# Which biaxial strain in the (0001) plane puts the density of ZnNiSn2 (P-3m1) where we want it

At what biaxial strain in the (0001) plane does ZnNiSn2 (P-3m1) reach a density of 8.110 g/cm³, to within 0.010 g/cm³? Calculations with r2SCAN in the unnamed plane-wave code can settle this. Only the following settings are available for the runs: -3, -2, -1 and 0 %.

A first calculation at 0 % comes out at 7.898 g/cm³. The value so far is too low. Since stretching a crystal usually lowers its density, the next setting to try is -2 %, and that gives 8.104 g/cm³. That meets the target within the tolerance, and the search ends here.